The aim here is to find the strain along [110] under uniaxial stress at which the volume per atom of NaGe5 (P-42_1m) comes to 21.631 Å³, within 0.020 Å³. Each step is a MACE-MPA-0 calculation run in MACE 0.3.16. Calculations are available only at -2, -1, 0, +1 and +2 %, so the answer has to be one of these settings.

The search opens with a run at 0 %, which gives 21.838 Å³. At present the result is too high. We know that stretching a crystal usually gives it more volume, and this points towards -1 %. That setting gives 21.730 Å³.

The linear estimate from the last two runs is about -1.9 %. The nearest setting we can use is -2 %, giving 21.628 Å³. Since this is within the tolerance of the target value, the search is complete after three runs.